Among 10 crystals that contain germanium, I searched for one whose band gap equals 2.0 eV to within 0.2 eV, using LAK calculations in VASP, one candidate at a time. The structures used here are those obtained from an earlier relaxation with PBE.

Each candidate's mean atomic mass is known in advance, as shown in the table below.

| candidate | structure | mean atomic mass (u) |
|---|---|---|
| Ge6Te3Se2S | C2/m | 84.05 |
| GeSn5O6 | Cm | 63.51 |
| La2CuAgGe4 | P-4m2 | 92.47 |
| Ca2CdGeO5 | Pmm2 | 38.35 |
| Pd5PtSiGe2 | Pm | 100.06 |
| Si3GeO8 | Pmmm | 23.74 |
| SiGeN2O | Cm | 28.95 |
| GeO2 | I-4m2 | 34.88 |
| Pt4Si3Ge | Pm | 117.15 |
| SiGe2Pb | P3m1 | 95.14 |

Earlier results for crystals that contain germanium show that those with a higher mean atomic mass mostly have a smaller band gap. I used this to guide the choice of the next candidate.

The band gap of Ge6Te3Se2S, the first candidate, is 0.2 eV. To raise the result, I turned to GeSn5O6, which has a lower mean atomic mass of 63.51 u. Its result is 0.9 eV. A straight line through the last two results puts the target at a mean atomic mass of about 31.23 u. Of the remaining candidates, SiGeN2O comes nearest (28.95 u), and it gives 4.2 eV. To bring the result down, I turned to Ca2CdGeO5, which has a higher mean atomic mass of 38.35 u. Its result is 2.1 eV. That is within the tolerance of the target, and I stopped the search at this crystal.